To find a crystal among 10 gallium-doped crystals with a maximum gap near the Fermi level of 4.09 eV, within 0.10 eV, the candidates were calculated one by one with PBEsol, using VASP 6.6.1.

Earlier calculations had provided the change in volume per atom for every candidate. These values are given in the following table.

\begin{tabular}{lrrr}
\hline
candidate & crystal structure & defect & change in volume (\%) \\
\hline
ScAl2InO6 & R3 & Ga-doped, cell of 40 atoms & 1.15 \\
BN & zinc blende & Ga-doped, cell of 54 atoms & 3.12 \\
Si2GeSn3N8 & Pm & Ga-doped, cell of 28 atoms & -2.57 \\
Si5Ge3 & P-43m & Ga-doped, cell of 32 atoms & 0.35 \\
TiSiO4 & P2 & Ga-doped, cell of 36 atoms & 1.63 \\
Si5SnC6 & R3 & Ga-doped, cell of 48 atoms & -1.10 \\
MgZnSi2O6 & R3 & Ga-doped, cell of 40 atoms & 1.69 \\
AlIn2P3 & I-4m2 & Ga-doped, cell of 30 atoms & -1.52 \\
AlCdAsSe & R3m & Ga-doped, cell of 28 atoms & 0.04 \\
Si3Sn3N8 & C2 & Ga-doped, cell of 28 atoms & 1.32 \\
\hline
\end{tabular}

For gallium-doped crystals, a larger change in volume per atom had mostly coincided with a larger maximum gap near the Fermi level in earlier results, so candidates were selected with this in mind.

First, Ga-doped AlCdAsSe was calculated, with a result of 0.92 eV.

The result was too low. A candidate with a larger change in volume per atom was therefore chosen, Ga-doped BN at 3.12 %, and it gave 4.11 eV.

It was thus the crystal the search had aimed at, and no further candidates were examined.